Calculations with r2SCAN, done in VASP, are used to find the pressure at which the density of Mg (hcp) comes to 1.92 g/cm³, within a tolerance of 0.01 g/cm³. For reference, the available settings are 0, 1.5, 3 and 6 GPa, and no others.

We begin at 0 GPa, which gives 1.80 g/cm³.

A value that is too low calls for a change of setting, and pressure raises the density. The next choice is 3 GPa, with a result of 1.92 g/cm³.

The value of 1.92 g/cm³ at 3 GPa is close enough to 1.92 g/cm³, so the search ends here after two runs.